**A wanted net spin moment per atom among crystals that contain palladium**

Which of 10 crystals that contain palladium has a net spin moment per atom of 0.22 μB, within 0.03 μB? We calculate the net spin moment per atom with LDA in GPAW 26.7.0, one candidate at a time. Structure relaxation precedes these calculations and uses PBEsol. Each candidate already has a calculated density of states near the Fermi level. The values are these:

| candidate | structure | DOS within 0.2 eV of the Fermi level (states/eV per atom) |
|---|---|---|
| CeCdPd | P-62m | 2.6 |
| MnFe3NiPd | Pm | 1.4 |
| CoCuPdPt | Pmmm | 1.5 |
| Fe2NiPd | P3m1 | 1.0 |
| FePd2Pt | Pmmm | 1.0 |
| FeCoPdPt | Pmmm | 0.8 |
| Co2PdPt | C2/m | 1.1 |
| Co3Pd | Imm2 | 0.9 |
| CoNiPd2 | P-6m2 | 1.3 |
| Co2PdPt | Pmmm | 1.2 |

For crystals that contain palladium, earlier results link a higher density of states near the Fermi level to a smaller net spin moment per atom in most cases. The search uses this to pick candidates.

For CoNiPd2, the first candidate, the calculation gives 0.80 μB. Since the value is too high, we choose CoCuPdPt, whose density of states near the Fermi level is higher at 1.5 states/eV per atom. Its result is 0.62 μB. The value is too high. Next comes CeCdPd, with a higher density of states near the Fermi level of 2.6 states/eV per atom, and it gives 0.20 μB. This crystal is the one the search looks for, and the search ends after three runs.